For Si3N4 (P6_3/m), the share of Si replaced by Sn is to be found at which the lattice parameter a comes to 7.81 Å ± 0.06 Å. Each setting is calculated with PBEsol in VASP. The possible settings for a run are limited to 0, 16.7, 66.7, 83.3 and 100 %, so the answer has to be found among these values.

Starting at 0 %, the result is 7.63 Å. At the outer end of the range, the first run fell short of the target. This leaves one direction open, and the protocol continues with 16.7 %. The value obtained there is 7.79 Å. With this the target of 7.81 Å is met within the tolerance, and the search is complete.